To see at which strain along [010] under uniaxial stress AlGa3O6 (Cm) attains a transverse strain of 0.545 %, within 0.050 %, we run a sequence of calculations with PBEsol in VASP 6.6.1. It is worth stating the constraint explicitly: the only settings available for runs are -2, -1, +1 and +2 %.

At +2 %, the starting point, the result is -0.501 %. The value so far is too low. Since a crystal that is stretched in one direction usually shrinks across it, the next setting should lie on the side this indicates, and so we take +1 %, which gives -0.251 %.

If we draw a straight line through the last two points, it meets the target near -2.2 %. We take -2 %, the closest setting we have, and obtain 0.514 %. That meets the tolerance, and we can stop after three runs.

It helps to have the runs side by side, so here they are in the order in which they were performed.

| strain (%) | transverse strain (%) |
|---|---|
| 2 | -0.501 |
| 1 | -0.251 |
| -2 | 0.514 |